The question here is which biaxial strain in the (100) plane brings the band gap of ZrWO5 (Pm) to 0.81 eV, within 0.07 eV. I ran PBEsol in GPAW to find it. The available runs cover -4.5, -3, -1.5 and 0 % and nothing in between.

At -3 % the result is 1.70 eV. The value is too high. With a single run I cannot tell the direction, so I make a second run at -1.5 %, which gives 1.21 eV. A linear estimate gives about -0.3 %. The nearest available setting is 0 %, and there the value is 0.78 eV. This result meets the target within the tolerance, and three runs were enough.